Which of 10 crystals of three elements reaches a mean nearest-neighbour distance of 2.761 Å, within 0.040 Å? We answer by computing candidates in turn with PBEsol in GPAW 26.7.0.

The following table gives the known mean atomic mass for all candidates.

| candidate | structure | mean atomic mass (u) |
|---|---|---|
| LiInSe2 | R-3m | 69.93 |
| Cs2SnSe3 | C2/m | 103.57 |
| Rb2PtH4 | I4/mmm | 52.86 |
| TaNbAs4 | P2/m | 95.59 |
| Mg4Ta2Se9 | P-3c1 | 77.99 |
| MgZn3S4 | P3m1 | 43.59 |
| AlPO4 | P3_221 | 20.33 |
| TaCuS3 | Amm2 | 68.14 |
| HgSnS2 | P3m1 | 95.86 |
| CrWO6 | P4/mmm | 41.48 |

Earlier results for crystals of three elements show that a higher mean atomic mass mostly goes with a larger mean nearest-neighbour distance. This trend guides the choice of candidates.

We start with Rb2PtH4, which gives 2.020 Å. This falls short of the target. The next candidate has a higher mean atomic mass. We choose Cs2SnSe3, with 103.57 u, which yields 2.861 Å. Fitting a straight line to the last two results gives a mean atomic mass of about 97.54 u. Of the candidates left, HgSnS2 lies closest with 95.86 u. The calculation returns 2.778 Å. The target, 2.761 Å, is thus met by this crystal. In total the search took three runs.